This problem asks for the share of In replaced by Al that brings the Young's modulus of InP (zinc blende) to 90 GPa, within 2 GPa. Each run is a PBEsol calculation in VASP 6.6.1. Runs are possible at 0, 25, 50, 75 and 100 %, and at no intermediate or other setting.

At 50 %, the first calculation yields 98 GPa. The value is too high, but the direction in which to move is not yet known. A second run is therefore made at 25 %, giving 91 GPa. This lies within the tolerance of the target value, and no further runs are needed.